Among 12 crystals that contain chromium, one with a formation energy of -0.63 eV/atom within 0.08 eV/atom is sought. PBEsol calculations in VASP, one candidate at a time.

Each candidate with its mean atomic mass, known beforehand:

```
candidate           mean atomic mass (u)
Cr2CoRh (Heusler)                   66.5
NaMn3CrO8 (P-1)                     28.3
CrSb (zinc blende)                  86.9
Ti3CrC2 (P6_3/mmc)                  36.6
TiCrCN (R3m)                        31.5
Cr2AlB2 (Cmmm)                      30.5
Cr3Mo (Fm-3m)                       63.0
CaCr4O8 (R-3m)                      28.9
ZrTiCrC (P-6m2)                     50.8
HfTi3CrN5 (I4mm)                    44.4
TiNbCrN3 (P3m1)                     39.1
CrPt2W5 (P-4m2)                    170.2
```

Among crystals that contain chromium, those with a higher mean atomic mass have mostly had a higher formation energy in earlier results, which guides the search.

The first candidate, HfTi3CrN5, gives -1.66 eV/atom.

Since the target is undershot, the next candidate is CrSb, whose mean atomic mass is higher at 86.9 u, and it returns 0.77 eV/atom.

A straight line through the last two results puts the target at a mean atomic mass of about 62.4 u. Nearest among those left is Cr3Mo (63.0 u), giving 0.06 eV/atom.

The result is too high, which points to a lower mean atomic mass. The next candidate is therefore ZrTiCrC, with a mean atomic mass of 50.8 u, and it gives -0.15 eV/atom.

No match found. The wanted crystal should have a mean atomic mass from 44.4 u to 50.8 u, and none of the remaining candidates lies there. The nearest result was that of ZrTiCrC, -0.15 eV/atom.